Target: a lattice parameter b of 8.54 Å for H4CSN2 (Pnma), within 0.04 Å. The setting varied is pressure, and each run uses HSE06+D3 in VASP 6.6.1. Runs can be performed only at 0, 2, 4, 6 and 8 GPa.

Starting at 8 GPa gives 7.80 Å. Because pressure usually shortens the lattice parameters, a value that is too low points towards 4 GPa. That setting yields 8.03 Å. That moved towards the target but fell short. Going further, to 2 GPa, gives 8.19 Å. The straight line through the two most recent runs meets the target at about -2.4 GPa. At 0 GPa, the nearest setting, the result is 8.53 Å. This is within the tolerance, so the search ends.

Table of runs, in order of execution:

\begin{tabular}{lr}
\hline
pressure (GPa) & b (Å) \\
\hline
8 & 7.80 \\
4 & 8.03 \\
2 & 8.19 \\
0 & 8.53 \\
\hline
\end{tabular}